The question here is at which pressure the maximum zone-centre phonon frequency without LO shift of MgAlGaSe4 (I-4) comes within 2 cm⁻¹ of 394 cm⁻¹. I answered it with PBEsol calculations in the unnamed code. Only the settings 0, 1, 2 and 4 GPa are open to calculation here.

At 0 GPa, the first run gives 363 cm⁻¹.

At the extreme setting used first, the result was too low. I therefore turned to the remaining side and ran 1 GPa, which gives 372 cm⁻¹.

The linear estimate from the last two runs is about 3.4 GPa. I used 4 GPa, the nearest setting available, and it gives 395 cm⁻¹.

I accepted this value, since it lies within the tolerance, and made no further runs.

The following table repeats each run described above, in the sequence in which it was made.

\begin{tabular}{lr}
\hline
pressure (GPa) & max. phonon at Γ, no LO shift (cm⁻¹) \\
\hline
0 & 363 \\
1 & 372 \\
4 & 395 \\
\hline
\end{tabular}